### A crystal with a target elastic constant C13 from a set of crystals that contain silver

We screen 13 crystals that contain silver for an elastic constant C13 of 27 GPa, within 4 GPa, calculating one candidate after another with PBEsol in the unnamed code.

The table lists the volume per atom of the candidates, taken from earlier calculations.

| candidate | structure | volume per atom (Å³) |
|---|---|---|
| Ag2Pd7 | P-31m | 15.0 |
| InAg2Sn | P4/mmm | 20.4 |
| AgPd | P4/mmm | 15.5 |
| AlCd2AgSe4 | I-42m | 26.0 |
| Y2AgAuO4 | P-6m2 | 16.2 |
| TaNbAg2O6 | R-3 | 11.9 |
| BaAgAs | P6_3/mmc | 26.7 |
| ZnNiAg2 | P4/mmm | 14.2 |
| AgBS2 | I-42d | 15.7 |
| InCuAg2 | I-4m2 | 16.4 |
| InAgS2 | R-3m | 19.2 |
| Y4CdAgHg2 | R-3m | 24.3 |
| Y4GaAgHg2 | R-3m | 23.7 |

For crystals that contain silver, earlier results show that a larger volume per atom mostly goes with a lower elastic constant C13, and the choice of candidates follows this. The search begins with InCuAg2, at 108 GPa. Since the value exceeds the target, AlCd2AgSe4 follows, with a larger volume per atom (26.0 Å³) and a result of 50 GPa. To lower the result, BaAgAs is chosen for its larger volume per atom of 26.7 Å³. It gives 29 GPa. This is within tolerance of the target, 27 GPa, so this crystal is the one sought. The search took three runs.